Among 8 crystals that contain aluminium, which one has an effective hole mass of 0.7 mₑ, to within 0.1 mₑ? Each candidate is calculated in turn with PBEsol, using SIESTA 5.4.2. Earlier calculations give the minimum direct gap of each candidate, as listed in the table below.

```json
[
  {"candidate": "AlGa5P6", "structure": "P3m1", "minimum direct gap (eV)": 1.714},
  {"candidate": "Al3InP4", "structure": "I-42m", "minimum direct gap (eV)": 1.586},
  {"candidate": "LuScAl2O6", "structure": "I-42m", "minimum direct gap (eV)": 3.022},
  {"candidate": "AlGaSbAs", "structure": "R3m", "minimum direct gap (eV)": 0.427},
  {"candidate": "AlGaHgTe4", "structure": "I-4", "minimum direct gap (eV)": 1.159},
  {"candidate": "YAl7N8", "structure": "P3m1", "minimum direct gap (eV)": 2.568},
  {"candidate": "Y4AlInN6", "structure": "P3m1", "minimum direct gap (eV)": 1.473},
  {"candidate": "LuYAl2O6", "structure": "Imm2", "minimum direct gap (eV)": 4.437}
]
```

In earlier results for crystals that contain aluminium, crystals with a larger minimum direct gap have usually had a larger effective hole mass. The search makes use of this trend.

The first candidate is Y4AlInN6, whose effective hole mass comes out at 2.2 mₑ.

The result is above the target, so we move to a crystal with a smaller minimum direct gap. We choose AlGaSbAs (0.427 eV), which gives 0.1 mₑ.

The last two results, joined by a straight line, point to a minimum direct gap near 0.726 eV. We therefore try AlGaHgTe4 (1.159 eV), the nearest remaining candidate, and obtain 0.2 mₑ.

After three runs, the search stops without a match. Judging by the results so far and the rule that guided the search, the crystal we want should have a minimum direct gap between 1.159 eV and 1.473 eV, but none of the untried candidates falls in that range. The closest result was that of AlGaHgTe4, at 0.2 mₑ.